At which biaxial strain in the (010) plane does the volume per atom of Ti3N2O3 (Cm) reach 11.32 Å³, within 0.01 Å³? Calculations with PET-OMAD-S in UPET answer this. The settings available for runs are -1, -0.5, 0, +0.5 and +1 %, and no others.

At 0 %, the first run yields 11.23 Å³. The value so far is too low. We know that stretching a crystal usually gives it more volume. This points to +0.5 % as the next setting. It gives 11.30 Å³. That step helped, but not enough. We go on to +1 %. There the value is 11.36 Å³. The search ends without a match. Settings +0.5 % and +1 % are neighbours, and 11.32 Å³ falls between their results. Neither lies within the tolerance. Closest is +0.5 %, which gives 11.30 Å³. Interpolating between the two results gives about +0.67 %.